**Screening crystals that contain gallium by Young's modulus**

This search goes through 14 crystals that contain gallium looking for a Young's modulus of 82.2 GPa (tolerance 5.0 GPa). Each candidate is calculated on its own, using PET-OMat-S in UPET.

For a start, here is the mean nearest-neighbour distance of each candidate from earlier calculations.

| candidate | structure | mean nearest-neighbour distance (Å) |
|---|---|---|
| GaInAs2 | P-4m2 | 2.557 |
| GaIn3As4 | P-43m | 2.583 |
| AlGa2InSb4 | P-4m2 | 2.723 |
| Y2AlGa3N6 | P1 | 1.990 |
| Ga2InBAs4 | P3m1 | 2.368 |
| AlGa2BSb4 | R3m | 2.538 |
| MgScGaSnN4 | Pm | 2.036 |
| GaP | rock salt | 2.581 |
| GdGa2Ni | Cmmm | 2.575 |
| AlGa3In2SbAs5 | Cm | 2.547 |
| Al4GaIn7N12 | P3m1 | 2.015 |
| Ti2GaSeS2 | C2 | 2.503 |
| GaIn2Sb2P | P3m1 | 2.650 |
| Ga2InBi3 | I-4m2 | 2.839 |

Earlier results for crystals that contain gallium show that those with a larger mean nearest-neighbour distance mostly have a lower Young's modulus, which helps pick the next candidate. The first run is Y2AlGa3N6, giving 172.0 GPa. Since the value exceeds the target, the next candidate is AlGa2BSb4, whose mean nearest-neighbour distance is larger at 2.538 Å. Its result is 76.1 GPa. The linear estimate points to a mean nearest-neighbour distance of about 2.503 Å. Closest among the rest is Ti2GaSeS2, with 2.503 Å. Result: 87.0 GPa. That matches 82.2 GPa within the tolerance, so this is our crystal.